The minimum optical phonon frequency of MgGeN2 (R3m) is to be brought to 147.3 cm⁻¹, within 0.5 cm⁻¹, by choosing the biaxial strain in the (0001) plane. The calculations use MACE 0.3.16 with MACE-MPA-0. Calculations can be done at -0.75, 0, +0.75 and +1.5 % and at no other setting.

At -0.75 %, the first run gives 143.8 cm⁻¹.

A value that is too low at the outermost setting leaves a single direction open. The search therefore continues with +0.75 % and obtains 150.1 cm⁻¹.

A straight line through the two latest results crosses the target near +0.08 %. The closest available setting is 0 %, and it yields 147.0 cm⁻¹.

The result lies close enough to 147.3 cm⁻¹, so the search stops after three runs.